# Setting the volume per atom of TiNbAl6 (Cmmm) by means of strain along [100] under uniaxial stress

This section looks for the strain along [100] under uniaxial stress that gives TiNbAl6 (Cmmm) a volume per atom of 15.790 Å³, within 0.009 Å³. All runs use PBE in VASP 6.6.1. Calculations are available only at -1.5, -1, -0.5 and 0 %.

A first calculation at -0.5 % yields 15.911 Å³. A result that is too high calls for a change of setting. The change is chosen because stretching a crystal usually gives it more volume. -1 % is taken next. It yields 15.849 Å³.

A linear estimate gives about -1.48 %. The run is made at -1.5 %, as close as the settings allow. The result is 15.786 Å³. This is within the tolerance. The search ends here.